# Identification of a crystal with a specified Debye temperature among crystals of space group C2/c that contain oxygen

It is asked which of 9 crystals of space group C2/c that contain oxygen has a Debye temperature of 208 K, within 8 K. The Debye temperature is calculated with PBE in the unnamed plane-wave code for one candidate at a time.

Values of the mean nearest-neighbour distance are available from earlier calculations for all candidates and are summarised in the following table.

```
candidate	mean nearest-neighbour distance (Å)
YTaO4	1.97
LaTaO4	1.99
LuTaO4	1.97
BaNaCuO2	2.07
ScTaO4	1.95
BaCuAgO2	2.04
NaLiAg2O2	2.11
ScNbO4	1.94
Ba2MnO3	2.24
```

Among crystals of space group C2/c that contain oxygen, earlier results indicate that the Debye temperature is mostly lower where the mean nearest-neighbour distance is larger. The candidates are selected with this in mind.

The first candidate is LuTaO4, for which a Debye temperature of 390 K is obtained. This result is too high, so a crystal with a larger mean nearest-neighbour distance is taken next: BaNaCuO2, with a mean nearest-neighbour distance of 2.07 Å. It gives 206 K. The result lies within the tolerance of the target, so this is the crystal that was looked for, and the search is concluded after two runs.